We ask which of 8 crystals that contain nitrogen has a band gap of 7.27 eV, within 0.10 eV. The band gap is calculated with GLLB-SC in GPAW, one candidate at a time. The structures used here had previously been relaxed with r2SCAN. We start from the mean atomic mass of the candidates, which is known and listed here.

| candidate | structure | mean atomic mass (u) |
|---|---|---|
| Hf2CN4 | P-3m1 | 61 |
| MgZn3Si2Ge2N8 | P1 | 33 |
| Si3N4 | P6_3/m | 20 |
| HfZnN2 | P3m1 | 68 |
| MgMoN2 | P6_3/mmc | 37 |
| SiGe5N8 | R-3m | 36 |
| Si5GeN8 | I-4 | 23 |
| Zn6WMoN8 | Pm | 49 |

Earlier results for crystals that contain nitrogen show that those with a higher mean atomic mass mostly have a smaller band gap. This trend guides the choice among the candidates.

The search starts with MgZn3Si2Ge2N8, whose band gap is found to be 4.49 eV.

Being below the target, this result leads us to Si3N4, which has a lower mean atomic mass of 20 u. The calculation returns 7.34 eV.

This crystal is therefore the one being looked for, and the search stops.